### Biaxial strain in the (0001) plane as a control parameter for the volume per atom of Nb3MoN4 (P-6m2)

The question is at which biaxial strain in the (0001) plane the volume per atom of Nb3MoN4 (P-6m2) reaches 10.48 Å³, within 0.01 Å³. We answer it with PBEsol calculations in Quantum ESPRESSO. Each run must use one of the settings 0, +0.5, +1 and +1.5 %. Other settings are not available.

We start at 0 % and obtain 10.27 Å³.

Known from physics: stretching a crystal usually gives it more volume. With the current value too low, the search moves to +0.5 % and obtains 10.34 Å³.

Drawing a straight line through the last two results, we expect the target near +1.50 %. The closest setting we can use is +1.5 %. It gives 10.48 Å³.

This lies within the tolerance around the target of 10.48 Å³, so the search ends after three runs.

The table that follows records each run in turn, in the order of execution.

```
strain (%)  volume per atom (Å³)
0                          10.27
0.5                        10.34
1.5                        10.48
```